### Candidates from crystals that contain titanium for a given Young's modulus

Using MACE with MACE-MPA-0, candidates among 13 crystals that contain titanium are calculated one by one until one has a Young's modulus of 189.2 GPa, within 5.0 GPa.

From previous calculations, the volume per atom of each candidate is listed below.

| candidate | structure | volume per atom (Å³) |
|---|---|---|
| Hf4Ti4CN7 | Amm2 | 10.817 |
| Mg2HfTiO6 | P4/mmm | 12.575 |
| Ti2Ni2SiGe | P2_1/m | 13.687 |
| MgTiO3 | R-3 | 10.636 |
| Zr2TiN | P6_3/mmc | 17.016 |
| TiAl2Co2W | P-4m2 | 13.427 |
| Ti2CuRu | P4/mmm | 14.435 |
| Hf2TiTaO8 | P2 | 13.393 |
| TiTaGe2 | Immm | 16.512 |
| BaSrZrTiO6 | F-43m | 13.842 |
| Ti2Co7Mo4 | R3m | 12.739 |
| Ti3TaSi2Ge2 | Pmmm | 15.770 |
| Ti5Pd3Si8 | Pm | 14.733 |

For crystals that contain titanium, earlier results link a larger volume per atom with a lower Young's modulus in most cases. Candidates are picked with this in mind.

For Hf4Ti4CN7, taken first, the Young's modulus is 379.4 GPa.

To bring the value down, TiTaGe2 is chosen (volume per atom 16.512 Å³, larger). Result: 168.0 GPa.

Linear estimate: target at a volume per atom near 15.941 Å³. Of the remaining candidates, Ti3TaSi2Ge2 at 15.770 Å³ comes closest. Result: 132.7 GPa.

The rule of thumb fails for Ti3TaSi2Ge2: its result lies further off. The volume per atom is only a rough guide. To bring the value up, Ti2CuRu is chosen (volume per atom 14.435 Å³, smaller). Result: 147.3 GPa.

The result is below target. Next comes Hf2TiTaO8, whose volume per atom is smaller at 13.393 Å³, and it gives 115.1 GPa.

For Hf2TiTaO8 the value went the wrong way. The volume per atom alone does not decide the outcome. To bring the value up, Mg2HfTiO6 is chosen (volume per atom 12.575 Å³, smaller). Result: 190.2 GPa.

This is the crystal that was looked for, so the search stops here.